This search looked for the biaxial strain in the (10-10) plane that brought the density of GaS (R-3m) to 3.89 g/cm³, with a tolerance of 0.01 g/cm³, using HSE06+D3 in VASP. The set of settings at which runs could be made was restricted to -2, -1, 0, +1 and +2 %.

The search began at 0 %, which gave 3.83 g/cm³.

At this point the result was too low. It is known that stretching a crystal usually lowers its density. The search therefore moved to −1 %, which gave 3.90 g/cm³.

This value was accepted as within the tolerance, which ended the search.

By interpolation, 3.89 g/cm³ exactly would lie at about −0.86 %.